The target was a volume per atom of 12.73 Å³ for W2C (P-31m), with a tolerance of 0.04 Å³, and the setting to find was the biaxial strain in the (0001) plane. All runs used PBE in GPAW 26.7.0. Runs were possible at -1.5, 0, +1.5 and +3 % and at no other settings.

At +1.5 %, the first result was 12.81 Å³. The result so far was too high, and stretching a crystal usually gives it more volume. That pointed to -1.5 % as the next setting, which gave 12.44 Å³. The results at -1.5 % and +1.5 % bracketed the target, so I ran 0 % next, between them, and got 12.62 Å³. The target of 12.73 Å³ could not be reached with the available settings. It sat between the results for the adjacent settings 0 % and +1.5 %, neither of which was within the tolerance. +1.5 % was the closer one, at 12.81 Å³, and linear interpolation suggested about +0.9 %.